Choosing the biaxial strain in the (0001) plane for a target density in CdS (wurtzite)

Our goal here: a density of 4.656 g/cm³ for CdS (wurtzite), within 0.010 g/cm³, by choosing the right biaxial strain in the (0001) plane. All runs are done with PBEsol in Quantum ESPRESSO 7.5. Calculations are limited to this set: 0, +1.5, +3 and +4.5 %.

At 0 %, our first calculation gives 4.855 g/cm³. It helps to remember that stretching a crystal usually lowers its density. Our value is too high, so +1.5 % is the next setting on the right side, and it gives 4.782 g/cm³. From the last two runs, a linear estimate puts the target at roughly +4.1 %. We run at +4.5 %, as close as we can get, and obtain 4.653 g/cm³. That falls within the tolerance, so the search is finished.